The aim was to find which of 14 crystals that contain sulfur has a cohesive energy of 4.066 eV/atom, within 0.030 eV/atom. Candidates were calculated one after another using RPA@HF in VASP. The geometries come from an earlier relaxation with HSE06. The candidates and their known mean atomic mass are listed below.

| candidate | structure | mean atomic mass (u) |
|---|---|---|
| GaCdAsS | R3m | 72.3 |
| MgGeS3 | R-3 | 38.6 |
| MgS | wurtzite | 28.2 |
| PbS | rock salt | 119.6 |
| AgGaS2 | P3m1 | 60.4 |
| AgBS2 | I-42d | 45.7 |
| MgCdS2 | P3m1 | 50.2 |
| CaCu2S2 | P-3m1 | 46.3 |
| AlAuS2 | P3m1 | 72.0 |
| MgZnS2 | P3m1 | 38.5 |
| AlAgS2 | P3m1 | 49.7 |
| LiBS2 | I-42d | 20.5 |
| GaCuS2 | R-3m | 49.3 |
| ZnS | wurtzite | 48.7 |

For crystals that contain sulfur, earlier results indicate that the cohesive energy is mostly lower where the mean atomic mass is higher. The choice of candidates follows this trend.

The first calculation, for AlAuS2, gave 3.567 eV/atom. The value was too low. The next candidate, MgZnS2, has a lower mean atomic mass of 38.5 u, and it gave 3.349 eV/atom. Contrary to the rule of thumb, MgZnS2 moved the result away from the target. Factors other than the mean atomic mass must also play a part. To raise the result, the next candidate needed a lower mean atomic mass. LiBS2, with 20.5 u, gave 4.070 eV/atom. It is therefore the crystal that was looked for. The search required three runs.